Setting the minimum direct gap of KSbS2 (C2/c) by biaxial strain in the (001) plane

The aim is to find the biaxial strain in the (001) plane at which KSbS2 (C2/c) has a minimum direct gap of 2.085 eV within 0.010 eV, using HSE06@PBE calculations in GPAW. Before the property calculations, each structure was relaxed with PBEsol. Runs are available only at -2, -1, 0, +1 and +2 %.

A first calculation at 0 % yields 2.127 eV. Above target. A second point at +1 % is needed to see the direction and gives 2.174 eV. From the last two runs, a straight line places the target at roughly -0.9 %, so the nearest available setting, -1 %, is run next and gives 2.079 eV. The search is complete after three runs, since this value is within the tolerance.

The complete set of runs, in the order they were made, appears in the table below.

```
strain (%),minimum direct gap (eV)
0,2.127
1,2.174
-1,2.079
```